Among 12 crystals that contain zinc, the one with a minimum direct gap of 6.276 eV is to be found, to within 0.100 eV. The candidates are calculated one at a time in GPAW 26.7.0 with HSE06@PBE. A different method, PBEsol, had been used to relax the crystal structures before these calculations were made. Before the search is started, the mean atomic mass is known for every candidate, as shown below.

\begin{tabular}{lr}
\hline
candidate & mean atomic mass (u) \\
\hline
ZnGeO3 (R-3) & 37.2 \\
Zn2SiO4 (spinel) & 31.8 \\
MgZnHg2Te4 (Pmm2) & 125.2 \\
ZnAg2C4S4N4 (C2/c) & 34.2 \\
ZnSb2O6 (P4\_2/mnm) & 45.0 \\
Nb2ZnCdSe7 (C2) & 83.3 \\
ZnSi2O5 (Cmcm) & 25.2 \\
Zn2Cd2Te2SeS (Amm2) & 90.2 \\
Zn6Cd2TeSeS6 (Pm) & 63.5 \\
ZnCdGeSnO6 (R3) & 46.5 \\
ZnSe (P4\_2/mnm) & 72.2 \\
ZnCd5S6 (R3) & 68.3 \\
\hline
\end{tabular}

Earlier results for crystals that contain zinc show that those with a higher mean atomic mass mostly have a smaller minimum direct gap. This is used to guide the choice of the next candidate.

The calculation is first made for ZnSb2O6, giving 2.570 eV. The value is too low. The next candidate is therefore ZnSi2O5, whose mean atomic mass of 25.2 u is lower, and 6.315 eV is found for it. This crystal is therefore the one that was looked for, and the search is complete.